Using MACE-MPA-0 in MACE, the surface energy of Al2PN (P3m1) is calculated at several values of the thickness of a film with (11-20) faces until it comes to 0.8 J/m², within 0.1 J/m². The calculations are limited to 5.2, 8.7, 12.2 and 15.7 Å, and no other settings are possible.

A first calculation at 8.7 Å gives 0.6 J/m². This is too low, and one run does not show which way to go, so a second run is made at 15.7 Å. It gives 0.4 J/m².

The direction was wrong, so we turn around and run at 5.2 Å. The result is 0.8 J/m². Since this lies within the tolerance, the setting is accepted and the search ends.

The table below lists all runs described above, in the order in which they were made.

| thickness (Å) | surface energy (J/m²) |
|---|---|
| 8.7 | 0.6 |
| 15.7 | 0.4 |
| 5.2 | 0.8 |